## Screening of crystals of space group P6_3/mcm that contain silicon by formation energy

A formation energy of -0.67 eV/atom, within 0.01 eV/atom, is the target of this search among 10 crystals of space group P6_3/mcm that contain silicon. For each candidate, the formation energy is obtained from a separate PBEsol calculation in GPAW. For each candidate, the volume per atom obtained in earlier calculations is shown below.

| candidate | volume per atom (Å³) |
|---|---|
| Hf3W2Si3 | 16.3 |
| Zr3Ta2Si3 | 17.5 |
| Zr3Mo2Si3 | 16.6 |
| Zr3W2Si3 | 16.6 |
| Ti2Nb3Si3 | 15.3 |
| Y5Si3 | 23.8 |
| Nb3W2Si3 | 15.3 |
| Ti3W2Si3 | 14.9 |
| Zr3Ti2Si3 | 17.1 |
| Hf3Ti2Si3 | 16.7 |

The choice of candidates is guided by earlier results for crystals of space group P6_3/mcm that contain silicon, in which a larger volume per atom mostly goes with a lower formation energy.

The search starts with Zr3W2Si3, which gives -0.71 eV/atom. The last result falls short of the target. A candidate with a smaller volume per atom is therefore calculated: Hf3W2Si3 (16.3 Å³), which yields -0.67 eV/atom. This is within the tolerance around the target of -0.67 eV/atom, so this crystal is the one sought. The search is ended after two runs.